Problem: at which biaxial strain in the (001) plane does the Fermi velocity of ZrAs (rock salt) reach 6.96 ×10⁵ m/s, within 0.01 ×10⁵ m/s? I answer this with PW91 calculations in Elk 10.4.9. The geometries come from a prior relaxation with PBE. Runs are only possible at 0, +0.5, +1 and +1.5 %.

Starting at 0 %, I get 7.10 ×10⁵ m/s. Starting from the extreme setting gave a value that is too high, so I move inward to +0.5 %. The result is 7.03 ×10⁵ m/s. From the last two points, a straight line gives roughly +1.00 %. The closest setting I can use is +1 %, and it gives 6.96 ×10⁵ m/s. With this I have met the target of 6.96 ×10⁵ m/s after three runs.